Of 14 crystals that contain palladium, one was sought with a maximum zone-centre phonon frequency without LO shift of 196.11 cm⁻¹, within 10.00 cm⁻¹. The maximum zone-centre phonon frequency without LO shift was calculated candidate by candidate, using PET-MAD-S 1.6 in UPET.

The table below records the mean nearest-neighbour distance of the candidates, taken from earlier calculations.

<table>
<tr><th>candidate</th><th>mean nearest-neighbour distance (Å)</th></tr>
<tr><td>La2Pd2Bi (P4/mbm)</td><td>2.9315</td></tr>
<tr><td>AlPd2Ir2As (P4mm)</td><td>2.3960</td></tr>
<tr><td>Ti2PdPtSi4 (Pm)</td><td>2.4644</td></tr>
<tr><td>AgAuPdSn2 (P3m1)</td><td>2.7647</td></tr>
<tr><td>YCdPd (half-Heusler)</td><td>2.8747</td></tr>
<tr><td>PdTe2 (CdI2 type)</td><td>2.7254</td></tr>
<tr><td>Zn2AlPd (F-43m)</td><td>2.6400</td></tr>
<tr><td>Pd5SiSn (R3m)</td><td>2.5867</td></tr>
<tr><td>Ag2Au2PdSb (P-4m2)</td><td>2.7676</td></tr>
<tr><td>Cu2Ag3PdSn2 (Pm)</td><td>2.7520</td></tr>
<tr><td>La2Pd3IrSn4 (P4mm)</td><td>2.7990</td></tr>
<tr><td>Zr2TiPdSi4 (Pm)</td><td>2.5078</td></tr>
<tr><td>LiGaPd2 (Heusler)</td><td>2.6013</td></tr>
<tr><td>SrPd2GeAs (I4mm)</td><td>2.6915</td></tr>
</table>

The next candidate was chosen using earlier results for crystals that contain palladium, in which a larger mean nearest-neighbour distance mostly came with a lower maximum zone-centre phonon frequency without LO shift. A first calculation on Ag2Au2PdSb gave a maximum zone-centre phonon frequency without LO shift of 161.33 cm⁻¹. The last result was below the target. Next was PdTe2, chosen for its smaller mean nearest-neighbour distance of 2.7254 Å, and it gave 176.50 cm⁻¹. Linear estimate from the last two results: target at a mean nearest-neighbour distance of about 2.6708 Å. Closest remaining candidate was SrPd2GeAs (2.6915 Å). Result: 194.04 cm⁻¹. Its result lay within the tolerance, so this was the crystal looked for. The search ended after three runs.